### Identifying a crystal with a set net spin moment per atom among crystals that contain palladium

Among 9 crystals that contain palladium, we search for one with a net spin moment per atom of 0.53 μB within 0.06 μB. Candidates are computed one by one using LDA (VWN) in FLEUR. Crystal structures were relaxed beforehand with PBE.

For each candidate, the density of states near the Fermi level from earlier calculations is shown below.

```
candidate   structure  DOS within 0.2 eV of the Fermi level (states/eV per atom)
CoNiPdPt         Pmmm                                                      1.524
Fe2CoNi4Pd       C2/m                                                      0.807
CoNiPd          P-6m2                                                      1.365
CoNiPd2        P4/mmm                                                      1.583
CoAgPdPt         Pmmm                                                      1.550
FeNiPdPt         Pmmm                                                      0.926
Ni2PdPt          P2/m                                                      1.704
MnPd        CsCl type                                                      0.591
MnPd             R-3m                                                      0.769
```

Earlier results for crystals that contain palladium indicate that those with a higher density of states near the Fermi level mostly have a smaller net spin moment per atom, which is used to guide the search. For CoNiPd2, the first candidate, the calculated net spin moment per atom is 0.83 μB. A higher density of states near the Fermi level is needed, and Ni2PdPt (1.704 states/eV per atom) is calculated next, returning 0.50 μB. This identifies the crystal sought, which concludes the search.